The question addressed is which of 11 crystals of space group R32 reaches a minimum direct gap of 1.41 eV, within 0.10 eV. The minimum direct gap is obtained candidate by candidate from r2SCAN calculations in VASP. For each candidate, the mean nearest-neighbour distance is available from earlier calculations. The values are as follows.

<table>
<tr><th>candidate</th><th>mean nearest-neighbour distance (Å)</th></tr>
<tr><td>Ag3SBr</td><td>2.567</td></tr>
<tr><td>Sc2PbB2Se7</td><td>2.167</td></tr>
<tr><td>CaZrAl2O6</td><td>1.933</td></tr>
<tr><td>BaSc2TiO6</td><td>1.983</td></tr>
<tr><td>HfAl2PbO6</td><td>1.968</td></tr>
<tr><td>SrZrAl2O6</td><td>1.958</td></tr>
<tr><td>KBe2BBr2O3</td><td>1.836</td></tr>
<tr><td>ZnSiO3</td><td>1.833</td></tr>
<tr><td>BaZrAl2O6</td><td>1.995</td></tr>
<tr><td>SrTiAl2O6</td><td>1.909</td></tr>
<tr><td>SrAl2PbO6</td><td>1.982</td></tr>
</table>

The choice of candidates is guided by earlier results for crystals of space group R32, in which a larger mean nearest-neighbour distance mostly accompanies a smaller minimum direct gap.

1. For SrTiAl2O6, the first candidate, the minimum direct gap comes out as 2.21 eV.
2. The value is above the target. A larger mean nearest-neighbour distance is therefore sought, and BaZrAl2O6 (1.995 Å) is calculated next, giving 3.53 eV.
3. Against the expected tendency, BaZrAl2O6 gives a value further from the target. This shows that the mean nearest-neighbour distance alone does not determine the outcome, and the search proceeds. Since the result is too high, the search moves to a larger mean nearest-neighbour distance. The candidate Sc2PbB2Se7, whose mean nearest-neighbour distance is 2.167 Å, gives 2.20 eV.
4. As the result exceeds the target, the next candidate should have a larger mean nearest-neighbour distance. Ag3SBr, at 2.567 Å, is chosen and yields 1.43 eV.

Accordingly, this is the crystal sought, and the search is concluded.